The goal is the biaxial strain in the (0001) plane at which Mg2Zn3Cd2O7 (R3m) has an in-plane stress of -4.34 GPa, to within 0.40 GPa. Each run uses BLYP+D3 in SIESTA 5.4.2. The available settings are -2.4, -1.2, +1.2 and +2.4 %. No others can be computed.

Start at +2.4 %. This gives 4.15 GPa. The result is too high, and more stretching needs more tensile stress. So -1.2 % is the next setting. It yields -2.08 GPa.

A straight line through the last two results points to -2.5 %. The nearest setting we can use is -2.4 %. It gives -4.60 GPa. This meets the target, -4.34 GPa, within the tolerance. The search took three runs.